The electronic permittivity of BaTiO3 (P4mm) as a function of strain along [100] under uniaxial stress: locating the target

The question for BaTiO3 (P4mm) is at which strain along [100] under uniaxial stress its electronic permittivity reaches 6.179, within 0.005. We are answering it with PBEsol calculations in VASP. We can carry out the calculations at -1, -0.5, 0, +0.5 and +1 %, and at no other settings.

The first run, at 0 %, gives 6.208.

Too high so far. To see which way the value moves, we ran a second point at +0.5 % and got 6.231.

From the last two points, a straight line hits the target at roughly -0.63 %. The closest setting on offer is -0.5 %, with a result of 6.181.

This is close enough to the target of 6.179, and we stop after three runs.